Using the pressure to bring the density of InCu2Au (F-43m) to a chosen value

What we set out to find was the pressure that brought the density of InCu2Au (F-43m) to 12.781 g/cm³ within 0.060 g/cm³, using r2SCAN+D3(BJ) calculations in GPAW. Only the settings 0, 4, 8, 12 and 16 GPa are admissible for the calculations.

We started at 4 GPa and got 12.197 g/cm³. Since pressure raises the density, and our value was too low, we went to 8 GPa next. It came out at 12.488 g/cm³. We drew a straight line through the last two points, which hit the target near 12.0 GPa. We ran at 12 GPa, the closest setting we had, and got 12.754 g/cm³. This result was close enough to the target of 12.781 g/cm³, and the search ended after three runs.